Which of 13 crystals of space group P31m has a mean nearest-neighbour distance of 2.39 Å, to within 0.02 Å? We calculate the mean nearest-neighbour distance for one candidate at a time, using SevenNet-l3i5 in SevenNet 0.13.0.

The mean atomic mass is already known for every candidate and is listed in the table below.

```
candidate     mean atomic mass (u)
Mg5ZnO6                         24
Al6SeC3S2                       28
Ga6Sb3As2P                      80
MgCd5O6                         57
Al5GaP6                         33
B6Sb3As2P                       51
Al6Sb3As2P                      59
Al6As5P                         47
Zr3HfNb2C3N3                    60
Mg3Si2GeP6                      32
In6Sb3As2P                     103
AlGa2Ag3S6                      57
B6Sb3AsP2                       47
```

Earlier results give a useful hint here. For crystals of space group P31m, a higher mean atomic mass mostly goes together with a larger mean nearest-neighbour distance, so we can use the mean atomic mass of each candidate to guide the choice.

We start with Al6As5P, for which the calculation gives 2.44 Å. The value lies above the target, so the next candidate should have a lower mean atomic mass. We take Al5GaP6, with 33 u, and obtain 2.38 Å. The result meets the condition, so this is the crystal sought, found after two runs.